The aim was a minimum direct gap of 4.17 eV for LiNbO3 (R3c), within 0.01 eV, by varying the shear strain between [0001] and [1-100]. Calculations used MGGAC in VASP 6.6.1. Structural relaxation had been done with r2SCAN before these calculations. Only 0, +1.2, +2.4 and +3.6 % are available as settings for the runs.

The run at 0 % gives 4.22 eV. The result of the first run was too high. That run used a setting at the end of the range, so only one side was left to search. With +2.4 %, the value was 4.13 eV. A straight line through the last two runs points to about +1.3 %. The run at +1.2 %, the nearest setting, gives 4.17 eV. The result is close enough to 4.17 eV, so no further runs were needed.